The density of TiGeO4 (Cmmm) is to be brought to 5.18 g/cm³, within 0.01 g/cm³, by choice of the biaxial strain in the (001) plane. Runs at several settings are calculated with PET-OMat-S+D3(BJ) in UPET 0.3.1. Runs can be performed at the following settings only: -1.6, -0.8, 0, +0.8 and +1.6 %.

The search is started at +1.6 %, where 4.95 g/cm³ results.
It is known that stretching a crystal usually lowers its density. With the current value too low, the search was therefore moved to 0 %, which gave 5.07 g/cm³.
The linear estimate from the last two runs is about −1.47 %. At −1.6 %, the closest setting available, 5.18 g/cm³ is obtained.
The target of 5.18 g/cm³ is reached within the tolerance. No further settings were tried.